Which of 10 crystals of three elements had a mean nearest-neighbour distance of 2.65 Å, within 0.03 Å? The mean nearest-neighbour distance was calculated for one candidate at a time with PBEsol in VASP 6.6.1.

The table gives the mean atomic mass of each candidate, known in advance.

<table>
<tr><th>candidate</th><th>mean atomic mass (u)</th></tr>
<tr><td>MgPd5P (P4/mmm)</td><td>83.9</td></tr>
<tr><td>YGaO3 (cubic perovskite)</td><td>41.3</td></tr>
<tr><td>Os2As2O7 (Fd-3m)</td><td>58.4</td></tr>
<tr><td>ScBiO3 (R3c)</td><td>60.4</td></tr>
<tr><td>YMg2B6 (Cmmm)</td><td>22.5</td></tr>
<tr><td>LiAgPd2 (Heusler)</td><td>81.9</td></tr>
<tr><td>CsLaCl4 (R-3m)</td><td>68.9</td></tr>
<tr><td>WSiC2 (P3m1)</td><td>59.0</td></tr>
<tr><td>TaSi3Ge4 (P-4m2)</td><td>69.5</td></tr>
<tr><td>ZrSiSe (P4/nmm)</td><td>66.1</td></tr>
</table>

The choice of candidates drew on a pattern seen earlier in crystals of three elements: where the mean atomic mass was higher, the mean nearest-neighbour distance was mostly larger as well. First came CsLaCl4, and its mean nearest-neighbour distance turned out to be 2.92 Å. With the result too high, the next pick was Os2As2O7, whose mean atomic mass was lower at 58.4 u. It gave 2.01 Å. According to a linear estimate, the target corresponded to a mean atomic mass of about 65.8 u. The best match left was ZrSiSe, at 66.1 u, giving 2.68 Å. That was close enough to 2.65 Å, so this crystal was the one the search had been looking for. It took three runs.